## Finding a crystal with a chosen minimum optical phonon frequency among crystals of space group Pmm2 that contain nickel

Which of these 13 crystals of space group Pmm2 that contain nickel has a minimum optical phonon frequency of 109.53 cm⁻¹, within 3.00 cm⁻¹? I calculate the minimum optical phonon frequency one candidate at a time, with MACE-MPA-0 in MACE. From previous calculations, the candidates have the following mean nearest-neighbour distances:

```
candidate      mean nearest-neighbour distance (Å)
Fe3Co2Ni7                                    2.500
NiIrSi2                                      2.367
Al6Co2NiCuRh2                                2.498
Fe2CoNi                                      2.486
CoNiRu                                       2.471
Ni3Au3Sn2                                    2.696
NiCu2Ru                                      2.547
ZnCdFeNi                                     2.608
NiCuAg4Sn2                                   2.802
Zn3In2Ni3                                    2.557
FeNi2Pt                                      2.548
NiCu2Ir                                      2.563
Al4Ni2CuIr                                   2.499
```

Previous results for crystals of space group Pmm2 that contain nickel link mean nearest-neighbour distance and minimum optical phonon frequency. Those with a larger mean nearest-neighbour distance mostly have a lower minimum optical phonon frequency, and I choose on that basis. Starting with NiCu2Ru: 101.89 cm⁻¹. That is below the target. Next is Fe3Co2Ni7, with a smaller mean nearest-neighbour distance of 2.500 Å. Result: 108.61 cm⁻¹. That is the crystal sought. I needed two runs to find it.